Finding the biaxial strain in the (010) plane at which ScAlN2 (C2/m) has a given volume per atom

We want the volume per atom of ScAlN2 (C2/m) to be 9.74 Å³, within 0.02 Å³. The question is which biaxial strain in the (010) plane gives this. Calculations with MACE-MPA-0+D3(BJ) in MACE answer it. Only the following settings can be computed: -1.6, -0.8, 0, +0.8 and +1.6 %.

The first setting is 0 %. The value there is 9.86 Å³. The value so far is too high. We know that stretching a crystal usually gives it more volume. So the next setting is −1.6 %, on the side this points to. It gives 9.62 Å³. The last two runs define a straight line. On it, the target lies at roughly −0.80 %. The closest setting we can use is −0.8 %, which gives 9.74 Å³. This value is close enough to the target of 9.74 Å³. The search stops here.